Which biaxial strain in the (001) plane brings the in-plane stress of NaLiPd6 (C2/m) to -2.65 GPa, within 0.20 GPa? PET-OMat-S calculations in UPET give the answer. The only available settings are -2, -1, +1 and +2 %.

The search starts at +2 %, which gives 2.10 GPa. The value so far is too high. Since more stretching needs more tensile stress, the next run uses +1 %, which gives 1.19 GPa. Right direction, not far enough. Next is -1 %, which gives -1.34 GPa. A straight line through the two latest runs hits the target at about -2.0 %. At -2 %, the nearest available setting, the result is -2.68 GPa. With this result inside the tolerance, the search is complete.